# Exercise: tuning the lattice parameter a of AlBN2 (Pmm2) through the pressure

Our target is a lattice parameter a of 2.7361 Å for AlBN2 (Pmm2), with a tolerance of 0.0010 Å. The quantity to vary is the pressure. Calculations are done with r2SCAN+rVV10 in VASP. Only the settings 0, 1.5, 3, 4.5 and 6 GPa are available for the calculations.

We begin at 0 GPa. The result is 2.7539 Å. We have a value that is too high. It is known that pressure usually shortens the lattice parameters. That points the search toward 1.5 GPa. With 1.5 GPa we obtain 2.7476 Å. A straight line through the last two runs reaches the target at about 4.2 GPa. The nearest available setting is 4.5 GPa. It gives 2.7363 Å. The tolerance is met. The search took three runs.

The next table summarizes the runs described so far. They are listed in the order in which they were carried out.

```
pressure (GPa)   a (Å)
0               2.7539
1.5             2.7476
4.5             2.7363
```